Search over biaxial strain in the (10-10) plane for a chosen minimum direct gap of AlGa3O6 (R3)

Question: at which biaxial strain in the (10-10) plane does the minimum direct gap of AlGa3O6 (R3) reach 5.063 eV, within 0.020 eV? I answer it with HSE06@PBE calculations in GPAW. Structure relaxation was done earlier, with PBEsol. Runs are possible at -1.6, -0.8, 0, +0.8 and +1.6 % only, so I have to work with those points.

Run 1, at 0 %, gives 5.227 eV. Too high, and the direction is unknown after one run. Second run at −0.8 %: 5.313 eV. Drawing a straight line through the last two results, I expect the target near +1.53 %. I run the closest setting, +1.6 %, and get 4.916 eV. From a straight line through the last two runs the target should lie at about +0.71 %. At +0.8 %, the closest I can use, I get 5.076 eV. Close enough to 5.063 eV. I stop the search after four runs.